For Cu3Ag3Sn2 (Pm), we search for the biaxial strain in the (100) plane that gives a mean nearest-neighbour distance of 2.7462 Å within 0.0020 Å. The calculations use MACE-MPA-0 in MACE. Only the settings -2, -1, 0, +1 and +2 % are open to calculation.

We start at 0 % and obtain 2.7712 Å. So far the result is too high, and stretching a crystal usually moves its atoms apart. The search therefore continues with -1 % and obtains 2.7615 Å. A straight line through the last two runs reaches the target at about -2.6 %. The nearest available setting is -2 %, and it gives 2.7458 Å. The result meets the target within the tolerance, and the search stops after three runs.